## Search over biaxial strain in the (11-20) plane for a set Fermi velocity in MnB2 (P6/mmm)

For MnB2 (P6/mmm), the question is which biaxial strain in the (11-20) plane gives a Fermi velocity of 4.77 ×10⁵ m/s, to within 0.02 ×10⁵ m/s. It is answered with AM05 calculations in Quantum ESPRESSO 7.5. The crystal structures had been relaxed beforehand with PBE. Runs can be performed only at -3.6, -2.4, -1.2 and 0 %.

First run: 4.65 ×10⁵ m/s at −1.2 %. As the value is too low and the direction is not yet known, the next run is at −3.6 %. It yields 4.83 ×10⁵ m/s. The straight line through the two most recent runs meets the target at about −2.8 %. At −2.4 %, the nearest setting, the result is 4.76 ×10⁵ m/s. This is within the tolerance, so the search ends.